Target: a volume per atom of 30.6 Å³ (tolerance 0.7 Å³) among 13 crystals of space group Pm. I run r2SCAN in VASP on one candidate after another.

For all candidates the mean atomic mass is known beforehand, as listed here:

| candidate | mean atomic mass (u) |
|---|---|
| Ta2NbAsC2 | 92.3 |
| Hf2WSiO8 | 58.1 |
| ZrTi3Si2Ge2 | 54.5 |
| Pd4Si3Ge | 72.8 |
| ZnSnTeSe | 97.7 |
| Al2Ga5In3Sb10 | 98.2 |
| W2Si3Ge | 87.4 |
| Al7CoNi4Pt2 | 62.3 |
| Zn4TeSeS2 | 66.5 |
| LaLu2YO6 | 67.4 |
| Ni2PdPtSiGe3 | 83.1 |
| In2Ag2Au3Si3 | 112.1 |
| Si2SnN4 | 33.0 |

I go by a trend from earlier results for crystals of space group Pm: the ones with a higher mean atomic mass mostly also have a larger volume per atom.

I begin with ZrTi3Si2Ge2 and get 16.1 Å³. That is below the target. I move to a higher mean atomic mass and take Al2Ga5In3Sb10 (98.2 u), which gives 30.8 Å³. It matches 30.6 Å³ within the tolerance, so this is the crystal I wanted.